**A target formation energy among crystals of four elements**

The search covers 8 crystals of four elements. The target is a formation energy of 0.3549 eV/atom with a tolerance of 0.0700 eV/atom, and each candidate is calculated singly with PBE in VASP. The mean atomic mass is already known for every candidate. The table below lists it.

| candidate | structure | mean atomic mass (u) |
|---|---|---|
| Sr2AlIn2Pb | P3m1 | 106.5 |
| V3Al2Cd6Fe2 | I-43m | 76.4 |
| CrInFeO4 | R3m | 41.0 |
| Al2Tl2CoAu | R-3m | 119.8 |
| CsLiWO4 | F-43m | 55.4 |
| Ti8Mn4BeOs3 | Pm-3m | 73.9 |
| CaMgFe4O8 | R3m | 29.7 |
| Fe2CuAuBi2 | P-4m2 | 131.7 |

Earlier work on crystals of four elements links the mean atomic mass to the formation energy. Where the mean atomic mass is higher, the formation energy is mostly higher as well. This guides the selection. First, CsLiWO4 is examined. Its formation energy is -2.2875 eV/atom. Since the result is too low, a candidate with a higher mean atomic mass is chosen. Fe2CuAuBi2 has a mean atomic mass of 131.7 u and gives 0.3070 eV/atom. This is the crystal that was looked for. No further candidate needs to be examined.